We calculate the mean nearest-neighbour distance of 12 crystals of space group C2/m with MACE-MPA-0 in MACE 0.3.16, one candidate at a time, until one comes within 0.040 Å of 2.567 Å. Each candidate's mean atomic mass is available from the outset and is listed below.

```
candidate    mean atomic mass (u)
Fe3Ni2AgPt6                   130
Sb4Te3Se3                     111
Rb2LaLuS4                      77
Co3Pt2                        113
NaAg4Br5                       85
NbW6                          171
KBaFe4As4                      70
Li5TaO5                        27
CoNi2B3                        35
HfSnO4                         60
WAs2                          111
Cr2AuRuO4                      58
```

In earlier results for crystals of space group C2/m, the mean nearest-neighbour distance was mostly larger where the mean atomic mass was higher. We use that to pick the next candidate. For Cr2AuRuO4, the first candidate, we get 2.033 Å. Since we fell short, the next choice is Co3Pt2, with a higher mean atomic mass of 113 u. Its result is 2.570 Å. This is the crystal we were looking for, and the search ends here.